At what share of Y replaced by Hf does the shear modulus of YB2 (P6/mmm) come to 229 GPa, within a tolerance of 5 GPa? Calculations with PBEsol in VASP are used to find out. Calculations for this entry are available only at 0, 33.3, 66.7 and 100 %.

The search begins at 100 %, where the result is 254 GPa. Too high at the extreme setting, so the next run moves inward. At 66.7 % the result is 226 GPa. This result lies within the tolerance, and the search ends. An interpolation between the runs places the exact value of 229 GPa at roughly 70.3 %.